Suppose we need the lattice parameter a of AlB3N4 (Imm2) to be 2.6328 Å, to within 0.0008 Å. At which pressure does that happen? Calculations with r2SCAN+D3(BJ) in VASP 6.6.1 can tell us. Keep in mind that runs can only be done at the following settings: 0, 1.5, 3, 4.5 and 6 GPa.

Our first try is at 6 GPa, and it gives 2.6164 Å. So far the value is too low. Since pressure usually shortens the lattice parameters, the next setting should lie on the side this points to, so we try 3 GPa. It gives 2.6241 Å.

From the last two runs, a linear estimate puts the target at roughly −0.4 GPa. We take 0 GPa, the nearest available setting, and obtain 2.6327 Å. Since this lies within the tolerance, no further runs are needed.